The aim of this series of runs is to find the biaxial strain in the (0001) plane at which the band gap of LaAlO3 (R-3c) reaches 3.272 eV, within 0.030 eV. Each run is a PBEsol calculation in the unnamed plane-wave code. Because runs are possible only at -4.5, -3, -1.5 and 0 %, any setting outside this list lies beyond what the data set can address.

The initial run is made at 0 % and gives 3.940 eV. The search began at one end of the settings, where the result turned out too high. Only one direction was left open after that, and the following run, at -3 %, gave 3.564 eV. According to a linear estimate based on the last two runs, the target is reached at about -5.3 %. The nearest available setting is -4.5 %, where the result is 3.269 eV. This meets the target of 3.272 eV within the tolerance, and the search stopped after three runs in total.